# Determination of the strain along [110] under uniaxial stress required for a target transverse strain in Si3GeC2 (I-4m2)

The transverse strain of Si3GeC2 (I-4m2) was calculated with UPET at the PET-OMAD-S level for several values of the strain along [110] under uniaxial stress, until a value of -0.280 % was reached within 0.050 %. The available settings are restricted to -1.6, -0.8, +0.8 and +1.6 %.

At +1.6 %, a value of -0.499 % was obtained. The value obtained so far was too low. Since a crystal that is stretched in one direction usually shrinks across it, the search moved to -0.8 %, which gave 0.200 %. A straight line through the last two runs reaches the target at about +0.85 %. The nearest available setting, +0.8 %, gave -0.285 %. The deviation from the target of -0.280 % is smaller than the tolerance, and the search was stopped at this point.